We want to know at which biaxial strain in the (0001) plane the volume per atom of Cd4Te3Se (P3m1) comes to 34.629 Å³, allowing 0.090 Å³ either way. PBE calculations in CP2K will tell us. The available runs cover -2, -1, 0, +1 and +2 %, and no other settings.

The calculation at 0 % comes out at 35.120 Å³. At this point the result is too high, and stretching a crystal usually gives it more volume. The search therefore continues with -2 %, which yields 34.249 Å³. From a straight line through the last two points, the target should lie near -1.1 %. The closest setting we can use is -1 %, and there the result is 34.685 Å³. We are within the tolerance now, so the search stops here after three runs.